The aim is to find the pressure at which the maximum zone-centre phonon frequency without LO shift of HfCo2 (cubic Laves) reaches 353.32 cm⁻¹, within 2.00 cm⁻¹. Calculations with r2SCAN in VASP are used to answer this. Only the settings 0, 3, 6, 9 and 12 GPa were available for the runs.

The search begins at 12 GPa, with a result of 364.19 cm⁻¹. The opening run sat at one end of the available settings, and the value it produced was too high. The remaining candidates all lie on one side, so 6 GPa comes next. Its result is 344.84 cm⁻¹.

A linear estimate from the last two results places the target near 8.6 GPa, so the next run is at 9 GPa, the closest available setting. It yields 354.65 cm⁻¹. This meets the target of 353.32 cm⁻¹ within the tolerance, so the search stops after three runs.